## Finding the pressure that gives Ta2O5 (I4/mmm) the wanted lattice parameter c

So, for Ta2O5 (I4/mmm), we're looking for the pressure where the lattice parameter c comes out at 9.4149 Å, within 0.0100 Å. Each run is a PBE calculation in GPAW. Here the choice is fixed in advance: a run is possible at 0, 1.5, 3, 4.5 and 6 GPa and at no other setting.

First we try 3 GPa, which gives 9.4922 Å. So far the result is too high. We know that pressure usually shortens the lattice parameters. That points us to 6 GPa, which comes out at 9.3463 Å.

From a linear estimate based on the last two runs, the target should be near 4.6 GPa, so the next run is at 4.5 GPa, the nearest available, giving 9.4206 Å. Close enough to 9.4149 Å, and the search ends after three runs.